Adjustment of biaxial strain in the (0001) plane toward a set volume per atom for GaAlN2 (P3m1)

At which biaxial strain in the (0001) plane does the volume per atom of GaAlN2 (P3m1) come to 10.52 Å³, within 0.04 Å³? This was answered with PBEsol calculations in Quantum ESPRESSO 7.5. Runs were possible only at -2.4, -1.2, 0, +1.2 and +2.4 %.

Run 1 was made at 0 % and gave 10.94 Å³.

It is known that stretching a crystal usually gives it more volume. Because the current value was too high, −1.2 % was chosen next. It gave 10.75 Å³.

A straight line through the last two runs reached the target at about −2.7 %. The nearest available setting, −2.4 %, gave 10.55 Å³.

That met the target of 10.52 Å³ within the tolerance, which closed the search.